Using GFN1-xTB in tblite 0.8.0, we search for the biaxial strain in the (0001) plane that gives W2Mo2Se7S (P3m1) a volume per atom of 18.75 Å³, within 0.04 Å³. The settings available for the runs were -2.4, -1.6, -0.8 and 0 %, and no others.

Starting with -1.6 %, we get 18.49 Å³. The value so far is too low. Since stretching a crystal usually gives it more volume, the next setting should lie on the side that corrects this, so we try 0 %, which gives 19.02 Å³. A linear estimate from the last two runs puts the target near -0.82 %, so we run at -0.8 %, the closest setting available, and get 18.75 Å³. Since the result now agrees with the target within the tolerance, no further runs are needed.